**Finding a target Debye temperature among crystals that contain indium**

Using MACE-MPA-0+D3(BJ) in MACE, the Debye temperature was calculated for one candidate at a time, to find which of 14 crystals that contain indium reaches 365.8 K, within 20.0 K.

For reference, here is the volume per atom of every candidate, taken from previous calculations.

```
candidate       structure  volume per atom (Å³)
AlGa3In2As6          C222                 24.76
ScInO3               R-3c                 12.47
In3SbAs2               Pm                 30.63
Al3InO6                R3                  9.52
Li4GaIn3Se8           R3m                 24.92
AlGaIn2O6           P-6m2                 11.42
YSc2In2N5            Immm                 12.44
AlGaIn3As5            R3m                 26.25
In3SbAs2           Cmc2_1                 30.53
Al5InP6              P3m1                 21.08
ZnAlInO4             Imma                 11.30
In4SbAsP2           P-42m                 28.64
AlGa3In2Sb3As3         Cm                 27.44
Al2InSi3C3N3         P31m                 11.01
```

Within crystals that contain indium, the volume per atom and the Debye temperature have mostly moved in opposite directions in earlier results: a larger volume per atom, a lower Debye temperature. That helps decide where to look.

The first candidate is AlGaIn3As5, whose Debye temperature comes out at 237.3 K. That is too low, so a crystal with a smaller volume per atom comes next: Al5InP6, with a volume per atom of 21.08 Å³. It gives 446.1 K. A linear estimate from the last two results points to a volume per atom near 23.07 Å³. The closest remaining candidate is AlGa3In2As6, at 24.76 Å³, which yields 260.3 K. Result: none. Judging by the results so far and the search rule, the volume per atom of the wanted crystal should be between 21.08 Å³ and 24.76 Å³. No candidate left to try has a volume per atom in that range. The best result, 446.1 K, belongs to Al5InP6.